We want to find the pressure at which NbMoSeS3 (P3m1) has a volume per atom of 18.269 Å³, to within 0.080 Å³, using r2SCAN+D3(BJ) calculations in GPAW. Calculations are available only at the following settings: 0, 1.5, 3 and 6 GPa.

The first run, at 0 GPa, gives 19.211 Å³. With the result too high, we can rely on a simple physical fact: pressure lowers the volume per atom. The setting that this suggests next is 1.5 GPa, and it gives 18.670 Å³. The last two runs, joined by a straight line, suggest about 2.6 GPa. We therefore try 3 GPa, the nearest available setting, which gives 18.250 Å³. That is close enough to the target of 18.269 Å³, and the search stops.